Using MACE 0.3.16 and MACE-MPA-0, we search for the pressure at which Ir2Si (P6_3/mmc) reaches a maximum zone-centre phonon frequency without LO shift of 377.76 cm⁻¹ within 3.00 cm⁻¹. Calculations are available only at the following settings: 0, 5, 10 and 20 GPa.

To start, we try 5 GPa, which gives 335.38 cm⁻¹. So far the value is below the target. A second point at 10 GPa gives 350.78 cm⁻¹. Drawing a straight line through the last two points gives an estimate of about 18.8 GPa. We run the nearest setting, 20 GPa, and get 378.11 cm⁻¹. With this result inside the tolerance, the search ends after three runs.